Question: at which share of Ni replaced by Co does the shear modulus of FeNi3 (Cu3Au type) reach 70 GPa, within 1 GPa? Calculations with EAM in LAMMPS 22 Jul 2025 are used to find out. The available settings are 0, 33.3, 66.7 and 100 %, and no others can be run.

Starting at 66.7 %, the calculation gives 57 GPa. Too low so far, and one run does not show which way to go. A second run at 100 % gives 50 GPa. On a linear estimate the target lies at about 5 %. The closest setting that can be run is 0 %: 70 GPa. Target reached, and the search ends after three runs.